# Finding the pressure at which Cd4CuAs3 (P-6m2) has the density we want

The goal is a density of 7.160 g/cm³ for Cd4CuAs3 (P-6m2), within 0.010 g/cm³. We look for the pressure that gives it. The runs use PBEsol in VASP. Nothing between the listed points is computed. The available settings are 0, 0.5, 1, 1.5 and 2 GPa.

Start with 2 GPa. The value comes out at 7.434 g/cm³. Right now we are too high. From physics, pressure raises the density. So the next run should use 1 GPa. That run gives 7.301 g/cm³.

Use the last two points for a linear estimate. That gives about -0.06 GPa. The available setting nearest to it is 0 GPa, with 7.157 g/cm³. This is close enough to 7.160 g/cm³. We are done, after three runs.